Screening crystals of space group Imm2 for a wanted minimum direct gap

The question for this entry: which of 12 crystals of space group Imm2 has a minimum direct gap of 3.30 eV, within 0.10 eV? We calculate the minimum direct gap with mBJ in VASP 6.6.1, one candidate at a time. Keep in mind that the geometries were taken from an r2SCAN relaxation done beforehand.

The table below lists the mean atomic mass of each candidate, which is already known.

| candidate | mean atomic mass (u) |
|---|---|
| MgCd2SeS2 | 65 |
| Zn2HgSe2S | 87 |
| HfSi2SnO8 | 40 |
| Ga3Sb2As | 88 |
| Zn7SeS6 | 52 |
| MgZn2Se2S | 58 |
| In3Sb2As | 110 |
| Al3Sb2As | 67 |
| Lu4Cu4Se7S | 96 |
| B3As2P | 36 |
| AlIn2As3 | 80 |
| GaIn2P3 | 65 |

For crystals of space group Imm2, earlier results show a minimum direct gap that is mostly smaller where the mean atomic mass is higher. We let this guide which candidate to try.

Our first calculation is for AlIn2As3: 1.18 eV.

That is too low, so next we take a crystal with a lower mean atomic mass: HfSi2SnO8, whose mean atomic mass is 40 u. It gives 4.73 eV.

From the two latest results, a straight line gives a mean atomic mass of roughly 56 u. Among those left, MgZn2Se2S is nearest with 58 u, and its result is 3.26 eV.

That is close enough to 3.30 eV, and this crystal is the one we were after.